This search aimed to find the thickness of a hydrogen-capped film with (110) faces that brings the minimum direct gap of SiGe (zinc blende) to 1.72 eV, within 0.03 eV. All runs used HSE06 in VASP 6.6.1. Before these calculations, all structures had already been relaxed with PBE. Calculations could be set up at 6, 7.9, 9.9 and 11.9 Å and at no other settings.

Starting at 9.9 Å, we obtained 1.82 eV. Because the value was too high and one run gave no direction, we made a second run at 7.9 Å. It came out at 1.98 eV. The value moved away from the target, and the next run was placed on the other side, at 11.9 Å. It gave 1.72 eV. The value was within the tolerance, so we stopped after three runs.